The question is at what biaxial strain in the (100) plane the in-plane stress of CoNiGe2 (Pmc2_1) reaches 1.546 GPa, to within 0.200 GPa. It is answered by calculations with PBE in the unnamed plane-wave code. Only -2, -1, +1 and +2 % are on offer as run settings.

Starting at -1 %, the result is -1.505 GPa.

Current result too low. Physically, more stretching needs more tensile stress. That points towards +1 %, which returns 1.040 GPa.

Going the right way, though not yet far enough. At +2 % the result is 1.957 GPa.

Search ends without a match. The target of 1.546 GPa falls between the results for +1 % and +2 %, adjacent settings, and both miss by more than the tolerance. Best available: +2 %, giving 1.957 GPa. Linear interpolation puts the target at roughly +1.6 %.

For the record, every run described above, oldest first:

```
strain (%)  in-plane stress (GPa)
-1                         -1.505
1                           1.040
2                           1.957
```